The maximum zone-centre phonon frequency without LO shift of ZnCd2S3 (Imm2) was to be brought to 340 cm⁻¹, within 2 cm⁻¹, by choice of the pressure. The runs used PBE in the unnamed code. The set of settings was fixed in advance at 0, 1.5, 3 and 6 GPa, so runs could be made at these values only.

A first run at 0 GPa gave 296 cm⁻¹. With the first run already at the end of the available settings and its result too low, only one side was left to search. The run at 1.5 GPa followed and gave 308 cm⁻¹. A straight line through the last two runs reached the target at about 5.5 GPa. The nearest setting available, 6 GPa, gave 340 cm⁻¹. This was within the tolerance, and the search ended after three runs.

The runs were made in the following order.

| pressure (GPa) | max. phonon at Γ, no LO shift (cm⁻¹) |
|---|---|
| 0 | 296 |
| 1.5 | 308 |
| 6 | 340 |